For Mn3Al6NiCu2 (P2/m), the pressure is varied until the maximum atomic spin moment equals 2.093 μB within 0.006 μB. All runs use PBE in VASP. No settings other than 0, 1.5, 3, 4.5 and 6 GPa are available for runs.

At 0 GPa, the first result is 2.157 μB. An extreme setting was used first and produced a result above the target. Only one side of the range is left to search. 1.5 GPa gave 2.124 μB. A straight line through the two latest results meets the target at about 2.9 GPa. The setting 3 GPa is taken as nearest and gives 2.093 μB. The target is reached within the tolerance, and the search is stopped.